Question: which share of Cd replaced by Zn gives Cd5SeS4 (Imm2) a volume per atom of 25.3 Å³, to within 0.2 Å³? Runs with LAMMPS 22 Jul 2025 at the Stillinger-Weber level settle it. No setting other than 0, 20, 60, 80 and 100 % can be run.

At 60 %, the starting value is 22.4 Å³. That is too low, and one run does not show which way to go, so a second run follows at 100 %. It gives 20.5 Å³. The step went astray. At 0 %, on the other side, the result is 25.4 Å³. This lies close enough to the target of 25.3 Å³, and the search is complete after three runs.